The question addressed here is the biaxial strain in the (0001) plane needed for the minimum direct gap of Al2GaAs2P (P3m1) to reach 1.51 eV within 0.03 eV. It is answered by G0W0@PBE calculations run in VASP. Before these calculations, all structures were relaxed with PBE. Calculations are available only at 0, +0.75, +1.5 and +2.25 %.

Beginning at 0 %, the calculation returns 1.87 eV.

A value that is too high at the extreme setting of the range leaves only one direction open. The search continued with +1.5 % and obtained 1.50 eV. The run at +1.5 % gives 1.50 eV, which meets the target of 1.51 eV. The search took two runs.